### Finding the share of As replaced by P that gives GaAs (zinc blende) the wanted density

So here's the problem: for GaAs (zinc blende), what share of As replaced by P gives a density of 4.563 g/cm³, to within 0.060 g/cm³? We'll work it out with LDA calculations in Quantum ESPRESSO. The set of possible runs is limited to 0, 25, 50, 75 and 100 %.

So first we try 0 %. That gives 5.446 g/cm³. So the opening run was at the edge of the range, and it gave too high a value. There is no room to go further out, which means every remaining candidate is on one side. We take 25 % next and get 5.186 g/cm³. Using a straight line through the two latest runs, we'd expect the target at about 85 %. We run the nearest setting, 75 %, and get 4.601 g/cm³. Since this is within the tolerance of the target value, there is no need for another run.